# Matching a wanted density within a set of crystals that contain hafnium

Which of 13 crystals that contain hafnium has a density of 8.7 g/cm³, within 0.3 g/cm³? The density is calculated for one candidate at a time with PET-OMAD-S in UPET 0.3.1.

Each candidate is listed below together with its known mean atomic mass.

```
candidate,structure,mean atomic mass (u)
HfTaVC3,P-3m1,74.40
HfTi3C2N2,Pmm2,46.77
HfTi5C3N3,Cm,41.32
Sr2HfTiO6,P4/mmm,49.76
HfAs,rock salt,126.71
Ba2ZrHfP4,P4mm,83.53
Hf2CN,C2,95.75
HfGeO4,I4_1/a,52.52
HfTaAlC,P-6m2,99.61
ZrHf4N5,I4/m,87.52
Hf4ZnSi,I422,134.57
HfNiSn,half-Heusler,118.63
ZrHfTi2O8,Cmmm,41.12
```

In earlier results for crystals that contain hafnium, the mean atomic mass and the density mostly rise together, so that a higher mean atomic mass tends to accompany a higher density. This informs the choice of candidate.

For the first candidate, HfAs, the density comes out as 10.9 g/cm³. Since the value exceeds the target, the next candidate has a lower mean atomic mass. This is HfTaAlC (99.61 u), which yields 11.0 g/cm³. The value for HfTaAlC runs counter to the rule of thumb, moving away from the target. Mean atomic mass is therefore not the sole guide, and further candidates are considered. Since the value exceeds the target, the next candidate has a lower mean atomic mass. This is HfTaVC3 (74.40 u), which yields 11.7 g/cm³. HfTaVC3 does not follow the expected trend: its result lies further from the target. This shows that mean atomic mass is not all that counts. The search continues. Since the value exceeds the target, the next candidate has a lower mean atomic mass. This is HfTi5C3N3 (41.32 u), which yields 6.9 g/cm³. From the last two results, a straight line indicates a mean atomic mass of roughly 53.72 u. HfGeO4, whose mean atomic mass of 52.52 u is nearest among those left, gives 8.5 g/cm³. This is the crystal that was sought, and the search ends here.